Finding a crystal with a set band gap among crystals of three elements

Goal: find among 13 crystals of three elements a crystal whose band gap is 5.0 eV, within 0.3 eV. Each candidate was calculated separately with rSCAN in Quantum ESPRESSO. All calculations started from structures that had been relaxed with PBEsol.

Each candidate's mean atomic mass was available before the search:

```json
[
  {"candidate": "TiWB3", "structure": "Cmcm", "mean atomic mass (u)": 52.8},
  {"candidate": "Li2ICl", "structure": "P3m1", "mean atomic mass (u)": 44.1},
  {"candidate": "MgBe2N2", "structure": "P-3m1", "mean atomic mass (u)": 14.1},
  {"candidate": "NaLiCl2", "structure": "P4/mmm", "mean atomic mass (u)": 25.2},
  {"candidate": "K3Br2Cl", "structure": "P-6m2", "mean atomic mass (u)": 52.1},
  {"candidate": "CaSi6N8", "structure": "Imm2", "mean atomic mass (u)": 21.4},
  {"candidate": "TaNbO5", "structure": "Pmm2", "mean atomic mass (u)": 50.6},
  {"candidate": "ScAlN2", "structure": "P-3m1", "mean atomic mass (u)": 25.0},
  {"candidate": "LiNbO3", "structure": "R-3c", "mean atomic mass (u)": 29.6},
  {"candidate": "Zr6CN5", "structure": "C2/m", "mean atomic mass (u)": 52.4},
  {"candidate": "AlBP2", "structure": "P3m1", "mean atomic mass (u)": 24.9},
  {"candidate": "Ta5NbC6", "structure": "Pmmm", "mean atomic mass (u)": 89.1},
  {"candidate": "Li2ClF", "structure": "P4/mmm", "mean atomic mass (u)": 17.1}
]
```

Among crystals of three elements, a higher mean atomic mass had mostly gone with a smaller band gap in earlier results, and we chose candidates accordingly. First calculated was ScAlN2, with a band gap of 0.7 eV. The result fell short of the target, so we went to MgBe2N2, whose mean atomic mass of 14.1 u is lower. It gave 4.7 eV. This crystal met 5.0 eV, which ended the search after two runs.